**Selecting a crystal from crystals of space group R3m by its minimum optical phonon frequency**

The question is which of 16 crystals of space group R3m has a minimum optical phonon frequency within 5.0 cm⁻¹ of 141.0 cm⁻¹. Calculations with PET-OMat-S in UPET 0.3.1 are made for one candidate after another. Earlier calculations provide the bulk modulus of the candidates. The following table summarises them.

```
candidate    bulk modulus (GPa)
Al2In3Sb4N                43.94
K4CdAsP                   15.33
ZnSiSb2                   44.66
CrWMoC2                  274.81
MgCd3Hg3Te7               33.28
MoSiC2                   201.74
Ga5Sb4P                   47.83
HfVWC2                   232.65
Al2Ga3Sb2P3               59.52
Si3Ge3PbC                 73.23
Ga4In3P7                  66.02
In2CoNiBi2                69.31
NiAgPI                    59.98
TiMoCN                   271.67
CdSnSb2                   34.72
TiAl3Ni3Mo               151.07
```

Within crystals of space group R3m, earlier results show a trend. Those whose bulk modulus is higher mostly have a minimum optical phonon frequency that is higher. This trend guides which candidate is taken next. The search starts with Si3Ge3PbC, which gives 53.1 cm⁻¹. A result that is too low calls for a higher bulk modulus. The candidate TiMoCN has 271.67 GPa. It yields 143.1 cm⁻¹. TiMoCN gives 143.1 cm⁻¹, which meets the target. In total, two runs were needed.